At which biaxial strain in the (001) plane does the density of CsGeI2Br (Pmmm) reach 4.423 g/cm³, within 0.009 g/cm³? We answer this with r2SCAN calculations in VASP. We can only run the calculations at -1, 0, +1 and +2 %.

First run: 0 %, giving 4.546 g/cm³. The current value is too high, and stretching a crystal usually lowers its density. We therefore try +2 % and get 4.424 g/cm³. The target is met at +2 %, with 4.424 g/cm³, after two runs.